The task in this entry is to find the biaxial strain in the (001) plane at which the minimum direct gap of TaN (I4_1md) comes to 0.652 eV, with a tolerance of 0.020 eV. I use AM05 in Elk 10.4.9. The structures used here had been relaxed beforehand with r2SCAN, not with the method of the calculations themselves. Only the settings -2, -1, 0, +1 and +2 % are open to calculation.

Beginning with 0 %, I get 0.810 eV. That is too high, and one run does not show which way to go, so I make a second run at −1 %. It gives 0.907 eV. On a straight line through the last two runs the target lies at about +1.6 %, so I go to +2 %, the nearest setting on offer. It gives 0.646 eV. This result lies close enough to 0.652 eV, and the search ends after three runs.